At which biaxial strain in the (100) plane does the band gap of Si2GeSnO8 (Imm2) reach 2.31 eV, within 0.03 eV? Calculations with PBEsol in GPAW are used to find out. Only the settings -1.2, 0, +1.2 and +2.4 % can be computed.

The first run, at −1.2 %, gives 2.75 eV. A value too high at the extreme setting leaves settings on one side only. Of these, +1.2 % comes next. Its result is 2.31 eV. With the target at 2.31 eV, the result falls within the tolerance. The search therefore stops.